# ScRh (CsCl type): finding the share of Rh replaced by Ag that gives a chosen lattice parameter a

The target is a lattice parameter a of 3.2288 Å for ScRh (CsCl type), to within 0.0100 Å. Runs with PET-OMAD-S in UPET 0.3.1 at different values of the share of Rh replaced by Ag are used to locate it. The calculations are restricted to the following settings: 0, 25, 75 and 100 %.

Starting at 75 %, we obtain 3.3252 Å. The value is above the target. Since one run alone does not indicate the direction, we try 100 %, which gives 3.3803 Å. Drawing a straight line through the two most recent points gives roughly 31 % for the target. The closest setting we can use is 25 %, and it yields 3.2271 Å. Since this matches the target of 3.2288 Å within the tolerance, no further runs are needed.